I go through 11 crystals with the zinc-blende structure one by one, calculating the band gap with PBE0 in VASP 6.6.1, until one is within 0.1 eV of 3.4 eV. Before these calculations I had relaxed all crystal structures with PBEsol. The mean atomic mass is already known for every candidate:

```
candidate  mean atomic mass (u)
BeTe                      68.31
LiBr                      43.42
AlP                       28.98
ZnSe                      72.18
BP                        20.89
AlN                       20.49
CdTe                     120.00
AgI                      117.39
MgO                       20.15
AlAs                      50.95
AlSb                      74.37
```

Among crystals with the zinc-blende structure, a higher mean atomic mass has mostly gone with a smaller band gap in earlier results, so I let the mean atomic mass guide my choice.

1. I begin with MgO and get 5.9 eV.
2. Above target, so I go to AlSb, with a higher mean atomic mass of 74.37 u, and get 2.5 eV.
3. Linear estimate: a mean atomic mass of about 60.02 u. Among the remaining crystals BeTe comes closest at 68.31 u. It gives 3.4 eV.

This crystal meets the target of 3.4 eV, and the search is over.